Target: a Young's modulus of 35 GPa, within 2 GPa, among 8 crystals that contain cadmium. Each candidate is calculated in turn with PBE in the unnamed plane-wave code. Values of volume per atom from earlier calculations are given for each candidate in the table below.

```
candidate            volume per atom (Å³)
CdHgTeS (P-4m2)                     31.24
MgZn3Cd2O6 (P31m)                   13.70
CdSnP2 (I-42d)                      26.19
La2TlCdAg4 (P4/mmm)                 24.15
CdPb4Te2Se3 (Cm)                    30.67
ZnCd3Se4 (P-43m)                    28.07
Zn3CdTe2Se2 (Fmm2)                  27.95
Al2CdS4 (spinel)                    19.90
```

Previous results for crystals that contain cadmium indicate that a larger volume per atom mostly comes with a lower Young's modulus. Candidates were chosen with this in mind.

The search starts with Al2CdS4, for which a Young's modulus of 89 GPa is obtained. To bring the result down, CdHgTeS is calculated next, with a larger volume per atom of 31.24 Å³. It gives 36 GPa. The target is met by CdHgTeS, at 36 GPa. The search ends after two runs.